**Screening crystals of space group P2/m for a given volume per atom**

Which of 11 crystals of space group P2/m has a volume per atom of 8.6 Å³, within 0.2 Å³? We calculate the volume per atom for one candidate at a time with PBE in the unnamed plane-wave code. For guidance, the table below gives the known mean atomic mass of every candidate.

```
candidate,mean atomic mass (u)
Zr3GeO8,40
MnFe2Co,56
Fe3NiAs8,69
AlAgSb4O12,45
HfTi2N3,53
SiGeSn2O8,39
Si3GeO8,24
AlCuSb4O12,43
AlAuSb4O12,50
BaMgCd4Sb4,110
CoCu,61
```

Among crystals of space group P2/m, earlier results indicate that the mean atomic mass and the volume per atom tend to rise together. This is used to guide the choice. First up is Zr3GeO8, which gives 12.3 Å³. The last result is too high, which points to a crystal with a lower mean atomic mass. For Si3GeO8, with 24 u, we get 8.5 Å³. This is the crystal we were looking for, so the search stops here.